The density of GaSb (zinc blende) should reach 5.241 g/cm³, within 0.004 g/cm³. The strain along [110] under uniaxial stress needed for this is found from PBE calculations in VASP. Calculations are available only at the following settings: 0, +1, +2 and +3 %.

A first run is made at 0 %. It gives 5.298 g/cm³. The result is too high, and because stretching a crystal usually lowers its density, the next setting is +1 %. It yields 5.271 g/cm³.

By a linear estimate, the target lies at about +2.1 %. The next run uses the nearest available setting, +2 %, and gives 5.243 g/cm³. With this value inside the tolerance, the search is complete after three runs.

The following table gives every run in order of execution.

```
strain (%),density (g/cm³)
0,5.298
1,5.271
2,5.243
```